### Finding the strain along [11-20] under uniaxial stress that gives WMoTe2SeS (P3m1) a desired uniaxial stress

Suppose we need the uniaxial stress of WMoTe2SeS (P3m1) to be 1.285 GPa, within 0.300 GPa. Calculations with rev-vdW-DF2 in VASP tell us which strain along [11-20] under uniaxial stress achieves this. Calculations are available only at the following settings: -1.6, -0.8, +0.8 and +1.6 %.

We begin at -0.8 % and obtain -1.319 GPa.

With the result too low, we can rely on a simple physical fact: more stretching needs more tensile stress. The setting that this suggests next is +0.8 %, and it gives 1.196 GPa. This is close enough to 1.285 GPa to end the search, which took two runs in total.